### Matching a target volume per atom in TiSiO4 (Cmmm) through the biaxial strain in the (010) plane

To find the biaxial strain in the (010) plane at which the volume per atom of TiSiO4 (Cmmm) comes to 9.15 Å³ (within 0.02 Å³), I ran rigid-ion Morse calculations in LAMMPS 22 Jul 2025. Runs were only possible at -1.6, -0.8, 0, +0.8 and +1.6 %, so the answer is limited to those points.

I began at 0 % and got 9.37 Å³. Here the physics helps: stretching a crystal usually gives it more volume. With the current value too high, the search moves to −0.8 %, giving 9.26 Å³. From a linear estimate through the last two runs, the target should be near −1.60 %. The closest available setting, −1.6 %, gives 9.15 Å³. That is within tolerance of the target, so the search stops here.

If you want to check the numbers, every run is in the table below, in the order of the steps above.

| strain (%) | volume per atom (Å³) |
|---|---|
| 0 | 9.37 |
| −0.8 | 9.26 |
| −1.6 | 9.15 |